**Search over biaxial strain in the (001) plane for a target minimum direct gap in SnSiO4 (F222)**

We asked at which biaxial strain in the (001) plane the minimum direct gap of SnSiO4 (F222) reaches 2.409 eV, to within 0.010 eV, and answered this with PBE calculations in GPAW 26.7.0. Only the settings -3, -2, -1 and 0 % are accessible in these calculations.

The search begins at -2 %, with a result of 2.433 eV. The result is too high, but with only one point the direction of change is unknown. A second run at -1 % gives 2.484 eV. The value moved away from the target instead of toward it. A run on the other side, at -3 %, yields 2.374 eV. None of the settings reaches the target of 2.409 eV within the tolerance. It lies between the results for the neighbours -3 % and -2 %. Of these, -2 % is closer, giving 2.433 eV, and a straight line between the two results reaches the target at about -2.4 %.